# InSb (zinc blende): choosing the share of In replaced by Al to reach a target mean nearest-neighbour distance

For InSb (zinc blende), we search for the share of In replaced by Al that brings the mean nearest-neighbour distance to 2.7479 Å within 0.0090 Å. Each run is a PBE calculation in VASP. Only the settings 0, 25, 50, 75 and 100 % can be computed, and the search is restricted to these values.

The search begins at 75 %, with a result of 2.7254 Å. Since the result is too low and the direction is not yet known, a second run follows at 50 %, giving 2.7513 Å. With this result inside the tolerance, the search is complete. It took two runs in total. Interpolation between the runs puts exactly 2.7479 Å at roughly 53.3 %.